At which share of Bi replaced by Sb does the volume per atom of PtBi2 (Pa-3) come to 24.88 Å³, within 0.30 Å³? Calculations with r2SCAN in the unnamed plane-wave code are used to answer this. Calculations are available only at the following settings: 0, 12.5, 62.5, 87.5 and 100 %.

Run 1 is made at 62.5 % and gives 24.01 Å³. The value is too low. One run does not indicate the direction, so a second run follows at 100 %, giving 22.92 Å³. Linear estimation from the last two runs places the target near 33 %. The closest available setting, 12.5 %, gives 25.49 Å³. Neither 12.5 % nor 62.5 % gives a result within the tolerance of the target value, although the target of 24.88 Å³ lies between their results and no setting lies between them. The best available result is 25.49 Å³, at 12.5 %. By linear interpolation, the target would be reached near 33 %.